For Sr2HfSnO6 (P4/m), we look for the pressure that brings the mean nearest-neighbour distance to 2.176 Å, to within 0.003 Å, using RPBE calculations in VASP. Runs can be done only at 0, 4, 8 and 12 GPa, and at no other settings.

First up is 0 GPa, giving 2.212 Å. The value so far is too high. Since pressure usually brings the atoms closer together, the next run uses 8 GPa, which gives 2.174 Å.

That falls within tolerance, which finishes the search in two runs. For exactly 2.176 Å, interpolating between the runs gives a setting of about 7.58 GPa.